The question is which of 11 crystals that contain magnesium has a formation energy of -1.08 eV/atom, within 0.08 eV/atom. The formation energy is calculated with r2SCAN in VASP 6.6.1, for one candidate at a time.

Earlier calculations give the mean nearest-neighbour distance for every candidate. They are listed below.

```
candidate              mean nearest-neighbour distance (Å)
MgCd2Hg3Se6 (P3m1)                                  2.6445
MgMoN2 (P3m1)                                       2.1154
MgAs2P2 (P2_1/c)                                    2.3587
MgSnO3 (R32)                                        2.0396
CsMgSb (P4/nmm)                                     3.2428
MgSiO3 (Cm)                                         1.7344
Mg3Hg2Te5 (I-4m2)                                   2.8103
MgCdO2 (R-3m)                                       2.1919
Mg3ZnSeS3 (Pm)                                      2.4080
MgCuSb (half-Heusler)                               2.6786
Mg3Zn2Cd3O8 (Pmm2)                                  2.1252
```

Earlier results for crystals that contain magnesium show that those with a larger mean nearest-neighbour distance mostly have a higher formation energy. This guides the choice. The first calculation is for MgSnO3. Its formation energy is -2.38 eV/atom. The result is too low. The next candidate is MgCuSb, with a larger mean nearest-neighbour distance of 2.6786 Å. It gives -0.34 eV/atom. A straight line through the last two results puts the target at a mean nearest-neighbour distance of about 2.4468 Å. Of the candidates left, Mg3ZnSeS3 comes nearest, at 2.4080 Å. It gives -1.45 eV/atom. This is too low. So the next candidate should have a larger mean nearest-neighbour distance. It is MgCd2Hg3Se6, with a mean nearest-neighbour distance of 2.6445 Å. It gives -0.61 eV/atom. The search ended without a match. From the results so far and the search rule, the wanted crystal should have a mean nearest-neighbour distance between 2.4080 Å and 2.6445 Å. None of the untried candidates lies in that range. The closest result was that of Mg3ZnSeS3, with -1.45 eV/atom.